The aim is to find, among 9 crystals of three elements, a crystal whose band gap is 5.7 eV within 0.1 eV. Each candidate is calculated in turn with LDA in PySCF. The crystal structures were relaxed beforehand with PBEsol. The table gives the mean atomic mass, already known, for every candidate.

| candidate | structure | mean atomic mass (u) |
|---|---|---|
| ZnGeN2 | P3m1 | 41.5 |
| Pb4TeS3 | Pm-3m | 131.6 |
| TiGeO4 | Cmmm | 30.7 |
| Si2N2O | Cmc2_1 | 20.0 |
| ZrCu2Sb2 | P-3m1 | 92.4 |
| TaFeSb | half-Heusler | 119.5 |
| Zn2SeS | P6_3mc | 60.4 |
| Ba2PCl | R-3m | 85.3 |
| GaInO3 | R3c | 46.5 |

Earlier results for crystals of three elements show that those with a higher mean atomic mass mostly have a smaller band gap, and this guides the choice. First up is ZrCu2Sb2, with a result of 0.0 eV. That is too low, so a crystal with a lower mean atomic mass comes next: Si2N2O, with 20.0 u. It gives 5.7 eV. That meets the target: Si2N2O, with 5.7 eV, found in two runs.